Among 16 crystals of space group P-3m1 that contain carbon, a crystal with a c-axis thermal expansion coefficient at 300 K of -3.9 ×10⁻⁶/K within 0.6 ×10⁻⁶/K is sought. The c-axis thermal expansion coefficient at 300 K is obtained for one candidate after another from PET-OMAD-S calculations in UPET. The candidates and their shear modulus, as obtained in earlier calculations, are listed in the table below.

```
candidate,shear modulus (GPa)
Hf2TiC2N,177.4
Rb2PtC2,17.6
Ti2TaC2N,171.2
Rb2PdC2,14.2
Cs2PdC2,11.6
VMoC2,216.8
Hf2TaC2N,171.9
Zr2TaC2N,156.0
HfMoC2,151.5
Hf2TiC3,167.5
Cs2PtC2,14.6
Hf2TaC3,173.5
K2PdC2,15.6
HfTaC2,148.8
K2PtC2,19.4
TaMoC2,204.1
```

The selection relies on a trend seen in earlier results for crystals of space group P-3m1 that contain carbon: those with a higher shear modulus mostly have a larger c-axis thermal expansion coefficient at 300 K.

The first candidate is Rb2PdC2, whose c-axis thermal expansion coefficient at 300 K comes out as -8.3 ×10⁻⁶/K. The result lies below the target, so Rb2PtC2 is taken next because of its higher shear modulus of 17.6 GPa. It gives -5.0 ×10⁻⁶/K. With the result too low, a candidate with a higher shear modulus is selected, namely K2PtC2 at 19.4 GPa. It yields -4.1 ×10⁻⁶/K. This crystal matches the target of -3.9 ×10⁻⁶/K within the tolerance. The search ends after three runs.